### A target minimum direct gap among crystals that contain germanium

The task: find, among 13 crystals that contain germanium, a crystal whose minimum direct gap is 0.45 eV within 0.03 eV. We run HSE06 in PySCF, one candidate at a time. Structure relaxation was done first, with r2SCAN, and the values here build on those structures.

This table gives the known mean atomic mass for every candidate.

```
candidate            mean atomic mass (u)
Ge3SnTe4 (C2/m)                    105.88
Sc2GeTe2Se2 (I-4m2)                 82.24
SiGe5 (P3m1)                        65.21
SiGe3 (P2_1/m)                      61.49
Ru4Si3Ge (R3)                       70.15
Si5Ge (P3m1)                        35.51
ZnCu2GeSe4 (I-42m)                  72.62
Si5GeSn2 (Cmm2)                     56.31
GeSe (rock salt)                    75.80
SiGe (P-6m2)                        50.36
SiGe (P3m1)                         50.36
SiGe (Pmna)                         50.36
Ge3Te2Se (P-3m1)                    92.01
```

For crystals that contain germanium, earlier results point to a pattern: when the mean atomic mass is higher, the minimum direct gap is mostly smaller. We choose candidates with that in mind.

For SiGe5, the first candidate, the minimum direct gap is 1.00 eV. Above the target, so a higher mean atomic mass is next: Sc2GeTe2Se2 with 82.24 u. Result: 1.12 eV. Sc2GeTe2Se2 broke the pattern and moved away from the target. Mean atomic mass is only a guide, and we continue the search. Since that is too high, we choose Ge3SnTe4, with a higher mean atomic mass of 105.88 u, and obtain 0.47 eV. That matches the target 0.45 eV within the tolerance, so this is the crystal we wanted.